At which share of O replaced by Se does the band gap of CaO (rock salt) come to 3.10 eV, within 0.10 eV? We settle this by calculations with HSE06@PBE in GPAW. The crystal structures had been relaxed beforehand with PBEsol. Calculations are available only at the following settings: 0, 25, 50, 75 and 100 %.

At 75 %, the first run gives 3.42 eV. This is too high, and from one run alone we cannot tell which way to go. A second run at 100 % gives 3.07 eV.

The result lies within the tolerance of the target value, so no further runs are needed. An interpolation between the runs places the exact value of 3.10 eV at roughly 97.9 %.